# Worked problem: a target density of states near the Fermi level among crystals of space group Pm

Problem: which of 9 crystals of space group Pm has a density of states near the Fermi level of 0.26 states/eV per atom, within 0.01 states/eV per atom? The density of states near the Fermi level is calculated with r2SCAN+rVV10 in VASP 6.6.1, one candidate at a time. All structures come from an earlier relaxation with PBE, a different method. The mean atomic mass of each candidate is already known:

```
candidate    mean atomic mass (u)
NiPt3Si3Ge                 100.10
Nb2Mo2Se5S                  80.46
ZrTi2MoSi4                  49.41
ZrTi2WSi4                   60.39
Ti2Ni2Si3Ge                 46.25
ZrHfTi2Si4                  59.72
Ti3NbSi4                    43.61
ZrHf3Si4                    92.38
TiNiMo2Si4                  51.35
```

Earlier results for crystals of space group Pm show that those with a higher mean atomic mass mostly have a lower density of states near the Fermi level. This guides the choice of the next candidate.

For ZrTi2WSi4, the first candidate, the calculation gives 0.49 states/eV per atom.

That is too high, so a crystal with a higher mean atomic mass comes next: NiPt3Si3Ge, with a mean atomic mass of 100.10 u. It gives 0.25 states/eV per atom.

Match found. The search is complete after two runs.